We determine the biaxial strain in the (001) plane at which the mean nearest-neighbour distance of PbZrO3 (Amm2) reaches 2.092 Å within 0.001 Å, using PET-MAD-S 1.6 calculations in UPET. Calculations are available only at the following settings: -2.4, -1.2, 0, +1.2 and +2.4 %.

At +2.4 %, the initial calculation yields 2.112 Å.

It is known that stretching a crystal usually moves its atoms apart. As the value so far is too high, the search moves to 0 %, which gives 2.099 Å.

The linear estimate is -1.3 %. The nearest setting, -1.2 %, is calculated next and gives 2.092 Å.

As this is within tolerance of the target value, no further runs are needed.